In this example, runs with PBEsol in VASP are made at different settings of biaxial strain in the (0001) plane until the strain normal to the plane of Al2SbP (R3m) lies within 0.1 % of 0.6 %. Runs can be carried out at -1.6, -0.8, +0.8 and +1.6 %, and at no other setting.

Starting at -1.6 %, the calculation gives 0.9 %. Result so far: too high. Physical basis for the next step: a crystal that is stretched in a plane usually gets thinner across it. Next setting: +0.8 %, giving -0.4 %. The last two results, joined by a straight line, meet the target at about -1.05 %. At -0.8 %, the available setting closest to this, the result is 0.4 %. Thus no setting qualifies. The target of 0.6 % is bracketed by -1.6 % and -0.8 %, adjacent in the list of settings, and both fall outside the tolerance. Closest: -0.8 %, with 0.4 %. Linear interpolation between the two results: about -1.12 %.

All runs described above are collected in the following table in the order of execution.

| strain (%) | normal strain (%) |
|---|---|
| -1.6 | 0.9 |
| 0.8 | -0.4 |
| -0.8 | 0.4 |